Calculations with TASK in VASP are used to determine the pressure at which the band gap of Te (R-3) equals 0.9 eV, within 0.1 eV. The calculations used structures previously relaxed with HSE06. Calculations are available only at the following settings: 0, 0.5, 1 and 2 GPa.

Run 1 is made at 0 GPa and gives 1.5 eV. The first run used the extreme setting at one end of the available range, and its value was already too high. Only settings on one side of it could therefore bring the value down, and the next run used 1 GPa, which gave 1.1 eV. Moving further in the same direction, the next run at 2 GPa gives 0.8 eV, since the last step was not sufficient. The result agrees with the target of 0.9 eV within the tolerance, so no further runs were made.